Calculations with PBE in GPAW with local orbitals, one candidate at a time, are used to find which of 8 films that contain copper has a net spin moment per atom of 0.57 μB, allowing 0.03 μB. For every candidate, the density of states near the Fermi level is known from previous calculations, as the following table shows.

```
candidate        crystal structure                    film  DOS within 0.2 eV of the Fermi level (states/eV per atom)
Fe2CuAuP2(001)                   –   8 Å, P at the surface                                                      1.136
Al3CoCuRu(010)                Amm2                   6.2 Å                                                      0.624
CoCu3(110)                   Fm-3m                   6.1 Å                                                      0.993
Fe2CuAuSb2(001)                  –  8 Å, Sb at the surface                                                      1.080
Co3Cu(111)              Cu3Au type                   4.1 Å                                                      0.949
Fe2CuAuBi2(001)                  –  8 Å, Bi at the surface                                                      1.090
CoCu(100)                     C2/m                  12.3 Å                                                      0.878
CoCu2(001)                  I4/mmm                   5.6 Å                                                      0.908
```

Among films that contain copper, the density of states near the Fermi level and the net spin moment per atom tend to rise together in earlier results, so a higher density of states near the Fermi level points to a larger net spin moment per atom. This helps decide where to look.

1. For Fe2CuAuSb2(001), the first crystal tried, the result is 0.98 μB.
2. The value lies above the target. A lower density of states near the Fermi level is needed, and CoCu2(001), with 0.908 states/eV per atom, gives 0.56 μB.

That falls inside the tolerance, so this is the crystal the search set out to find.